## The longitudinal speed of sound of crystals that contain aluminium and the search for a given value

The question was which of 13 crystals that contain aluminium has a longitudinal speed of sound of 7.5 km/s, within 0.2 km/s. The longitudinal speed of sound had to be calculated with PET-OMAD-S in UPET 0.3.1 for one candidate at a time.

Earlier calculations provide the volume per atom for all of the candidates, which I list here.

```json
[
  {"candidate": "Al2GaSb2As", "structure": "I-4m2", "volume per atom (Å³)": 26.7},
  {"candidate": "Al2GaInN4", "structure": "Pm", "volume per atom (Å³)": 11.9},
  {"candidate": "Ti2AlRu", "structure": "P4/mmm", "volume per atom (Å³)": 14.9},
  {"candidate": "AlPSe4", "structure": "I-4", "volume per atom (Å³)": 25.3},
  {"candidate": "LaY3Al8", "structure": "P-4m2", "volume per atom (Å³)": 20.2},
  {"candidate": "K4AlAgSn2", "structure": "C2/m", "volume per atom (Å³)": 34.3},
  {"candidate": "CaAl2Si2", "structure": "P-3m1", "volume per atom (Å³)": 20.6},
  {"candidate": "Li2AlInSe4", "structure": "I-4", "volume per atom (Å³)": 24.3},
  {"candidate": "Al2InN3", "structure": "P3m1", "volume per atom (Å³)": 12.1},
  {"candidate": "Al2GaCu3S6", "structure": "C2/m", "volume per atom (Å³)": 18.4},
  {"candidate": "Zr4AlInN2", "structure": "P-6m2", "volume per atom (Å³)": 16.5},
  {"candidate": "Al5InP6", "structure": "P31m", "volume per atom (Å³)": 21.2},
  {"candidate": "ScAlInN3", "structure": "C2/m", "volume per atom (Å³)": 10.7}
]
```

To choose the next candidate, I relied on earlier results for crystals that contain aluminium: those with a larger volume per atom mostly show a lower longitudinal speed of sound.

The first calculation, for Al5InP6, gave 6.8 km/s. That is too low, so I took a crystal with a smaller volume per atom next: Al2GaCu3S6, with a volume per atom of 18.4 Å³. It gave 5.3 km/s. Against the rule of thumb, Al2GaCu3S6 took the value away from the target, which shows that the volume per atom is not all that counts. The search continued from there. As the value was too low, I moved to ScAlInN3, whose volume per atom of 10.7 Å³ is smaller. It gave 7.8 km/s. A straight line through the last two results puts the target at a volume per atom of about 11.6 Å³. Of the candidates left, Al2GaInN4 comes nearest, at 11.9 Å³, and it gave 7.6 km/s. That result identifies the crystal I was looking for, and no further candidates were examined.